We have 12 crystals of space group P4/mmm that contain ruthenium and want one with a volume per atom of 13.984 Å³, give or take 0.100 Å³. The volume per atom is obtained from SevenNet-0 calculations in SevenNet, for one candidate after another.

We already have the mean atomic mass for all candidates. These values are listed here.

| candidate | mean atomic mass (u) |
|---|---|
| Ru2SnPbO6 | 62.4 |
| BaCaRu2O6 | 47.6 |
| AlRuBi2O6 | 64.2 |
| Al2PdRu | 65.4 |
| TaNb2Ru3 | 111.7 |
| Ni2Ru3 | 84.1 |
| Ba2RuSnO6 | 59.0 |
| Al4Ni3Ru | 48.1 |
| La2TiRuO6 | 52.3 |
| Al2CuPtRu2 | 85.8 |
| Ta2Ru9W | 121.3 |
| Sr2NbRuO6 | 46.5 |

The choice is guided by what earlier results show for crystals of space group P4/mmm that contain ruthenium, namely that a higher mean atomic mass mostly comes with a larger volume per atom.

1. For the first candidate, Ta2Ru9W, the calculation gives 14.869 Å³.
2. To bring the value down, we pick TaNb2Ru3, whose mean atomic mass of 111.7 u is lower. This yields 16.203 Å³.
3. This is a step in the wrong direction: TaNb2Ru3 departs from the target despite the rule of thumb. So the mean atomic mass does not decide everything, and we carry on. To bring the value down, we pick Al2PdRu, whose mean atomic mass of 65.4 u is lower. This yields 13.972 Å³.

Since the result lies within the tolerance, this is the crystal sought and no further candidates need checking.